Suppose we need the volume per atom of Zn2SeS (P3m1) to be 21.713 Å³, within 0.020 Å³. We find the strain along [11-20] under uniaxial stress that achieves this by calculating with PET-OMat-S in UPET 0.3.1 at one setting after another. Only a fixed set of settings is available for the runs, namely -2, -1, 0, +1 and +2 %.

At 0 %, the starting point, the calculation yields 21.903 Å³.

The result so far is too high. Since stretching a crystal usually gives it more volume, the next setting should lie on the side that corrects this, so we ran -2 %, which gave 21.699 Å³.

That is close enough to the target of 21.713 Å³, and no further runs were needed. In total the search took two runs.

To reach 21.713 Å³ exactly, one would need about -1.86 %, as interpolation between the runs shows.